NbVN2 (P3m1): share of Nb replaced by Ta needed for a given lattice parameter c

At which share of Nb replaced by Ta does the lattice parameter c of NbVN2 (P3m1) reach 5.716 Å, within 0.003 Å? PBEsol calculations in VASP answer this. The entries for this crystal cover 0, 33.3, 66.7 and 100 % and no other settings.

A first calculation at 66.7 % yields 5.710 Å. Below target, direction unknown: a run at 33.3 % gives 5.698 Å. The last step went the wrong way, so 100 %, on the other side, is next. It gives 5.725 Å. No available setting meets the target. The neighbouring settings 66.7 % and 100 % bracket 5.716 Å, yet both results fall outside the tolerance. Setting 66.7 % comes closest with 5.710 Å, and linear interpolation places the target near 80 %.